Using non-SCC DFTB+LJ in DFTB+ 25.1, we look for the thickness of a hydrogen-capped film with (10-11) faces that gives C (R-3) a minimum direct gap of 6.80 eV, within 0.04 eV. Calculations are available only at the following settings: 3.9, 7.1, 10.2 and 13.4 Å.

Starting at 10.2 Å, we find 6.90 eV.
Since the value is too high and a single run gives no direction, a further run follows at 13.4 Å. It gives 6.79 eV.
The result meets the target of 6.80 eV within the tolerance, which ends the search after two runs.